Calculations with r2SCAN in the unnamed code are used to determine the thickness of a film with (11-20) faces at which the ionisation energy of MgGeN2 (P3m1) comes to 4.950 eV, within a tolerance of 0.020 eV. For this question we are restricted to runs at 6.4, 9.6, 12.8 and 16 Å.

At 12.8 Å, the initial run gives a value of 4.847 eV. This is too low, and a single run does not tell us which way to move, so a second run is made at 6.4 Å. It gives 5.209 eV. The results at 6.4 Å and 12.8 Å fall on either side of the target. A run at 9.6 Å, in between, yields 4.963 eV. This lies within the tolerance of the target, so the search ends here.